Sought: the pressure that brings the volume per atom of AlGa6InSb8 (F-43m) to 29.160 Å³, within 0.060 Å³. Each run uses PET-MAD-S 1.6 in UPET. The choice is limited to 0, 0.5, 1, 1.5 and 2 GPa, since calculations are possible at these settings and at no others.

Starting at 0 GPa, the result is 29.746 Å³. It is known that pressure lowers the volume per atom. Because the current value is too high, the next run used 0.5 GPa and obtained 29.442 Å³. The last two runs, joined by a straight line, point to about 0.96 GPa. At 1 GPa, the nearest available setting, the result is 29.155 Å³. Since the result is within the tolerance, the search ends.